**Matching a wanted band gap within crystals that contain germanium**

This search looks among 11 crystals that contain germanium for one whose band gap equals 3.3 eV, within 0.2 eV. Candidates are calculated one after the other with HSE06@PBE in GPAW. The calculations start from structures that were relaxed earlier with PBEsol. The candidates are listed below together with their mean atomic mass, which does not need to be calculated.

```json
[
  {"candidate": "MgGeO3", "structure": "Pnma", "mean atomic mass (u)": 28.99},
  {"candidate": "GePbSeS3", "structure": "P1", "mean atomic mass (u)": 75.83},
  {"candidate": "ZrSiGe2O8", "structure": "C2", "mean atomic mass (u)": 32.71},
  {"candidate": "HfSiGeSnO8", "structure": "Cmm2", "mean atomic mass (u)": 43.83},
  {"candidate": "K3AuGe4", "structure": "Pmmn", "mean atomic mass (u)": 75.60},
  {"candidate": "In2GeSnO7", "structure": "Cm", "mean atomic mass (u)": 48.45},
  {"candidate": "Zr2GeSnO8", "structure": "Amm2", "mean atomic mass (u)": 41.81},
  {"candidate": "Zr2SiGeO8", "structure": "Pm", "mean atomic mass (u)": 34.26},
  {"candidate": "Si3GeO8", "structure": "Cmmm", "mean atomic mass (u)": 23.74},
  {"candidate": "GeSnO4", "structure": "C2/m", "mean atomic mass (u)": 42.56},
  {"candidate": "ZrGeO4", "structure": "I4_1/a", "mean atomic mass (u)": 37.98}
]
```

Earlier results for crystals that contain germanium show that those with a higher mean atomic mass mostly have a smaller band gap. The next candidate is chosen with this in mind. The first candidate is ZrGeO4, with a calculated band gap of 5.9 eV. Since the value is too high, a candidate with a higher mean atomic mass is chosen next. This is GePbSeS3, whose mean atomic mass is 75.83 u, and its result is 1.5 eV. Since the value is too low, a candidate with a lower mean atomic mass is chosen next. This is In2GeSnO7, whose mean atomic mass is 48.45 u, and its result is 3.3 eV. With this result inside the tolerance, the crystal is identified, and the workflow stops after three runs.